Finding the pressure that gives MgSnO2 (P4mm) the wanted lattice parameter c

Problem: at which pressure does the lattice parameter c of MgSnO2 (P4mm) reach 12.029 Å, to within 0.080 Å? We answer this with r2SCAN+D3(BJ) calculations in VASP. Keep in mind that calculations are available only at 0, 2, 4 and 6 GPa, so the answer has to be one of these settings.

The first run, at 0 GPa, gives 13.531 Å. So far the result is too high. Recall that pressure usually shortens the lattice parameters. Following that, we try 2 GPa next and obtain 12.825 Å. A linear estimate from the last two points puts the target near 4.3 GPa. We take the closest setting, 4 GPa, and obtain 12.377 Å. The linear estimate through the last two runs is about 5.6 GPa. At 6 GPa, the nearest setting available, the result is 12.024 Å. The result lies within the tolerance, and we are done.